The candidates are 13 crystals that contain phosphorus. The goal is a shear modulus of 44 GPa, within 1 GPa. Each candidate is calculated separately with PET-OMat-S+D3(BJ) in UPET. Earlier calculations provide the starting data. The table lists the volume per atom for each candidate.

<table>
<tr><th>candidate</th><th>structure</th><th>volume per atom (Å³)</th></tr>
<tr><td>ScAl4Ga2InP8</td><td>Pm</td><td>21.44</td></tr>
<tr><td>CdAsP</td><td>I2_12_12_1</td><td>23.23</td></tr>
<tr><td>Ti2GaNi2P</td><td>R3m</td><td>14.01</td></tr>
<tr><td>In2PBr</td><td>Pmn2_1</td><td>28.92</td></tr>
<tr><td>Al2AsP</td><td>Cm</td><td>21.45</td></tr>
<tr><td>Ga2InP3</td><td>P3m1</td><td>21.94</td></tr>
<tr><td>Ga3AsP2</td><td>Imm2</td><td>21.04</td></tr>
<tr><td>Ga3In2P5</td><td>R3m</td><td>22.30</td></tr>
<tr><td>Al2Ga2InP5</td><td>R3m</td><td>21.22</td></tr>
<tr><td>BaNb2P2O11</td><td>R-3m</td><td>15.01</td></tr>
<tr><td>Ga2In3P5</td><td>C2</td><td>23.23</td></tr>
<tr><td>Ga2AsP</td><td>P-4m2</td><td>21.51</td></tr>
<tr><td>Al2InP3</td><td>P3m1</td><td>21.89</td></tr>
</table>

The choice of candidates is guided by earlier results for crystals that contain phosphorus. In these, the shear modulus is mostly lower when the volume per atom is larger.

Candidate one is Ga3In2P5. It yields 38 GPa. The result lies below the target. The search moves to a smaller volume per atom. The next candidate is Ga3AsP2, with 21.04 Å³. It yields 46 GPa. Fitting a straight line to the last two results gives a volume per atom of about 21.36 Å³. Of the candidates left, ScAl4Ga2InP8 is closest, with 21.44 Å³. It yields 33 GPa. This result is too low. The next candidate therefore has a smaller volume per atom. It is Al2Ga2InP5, with a volume per atom of 21.22 Å³. Its result is 43 GPa. This is the crystal the search was looking for. It was found after four runs.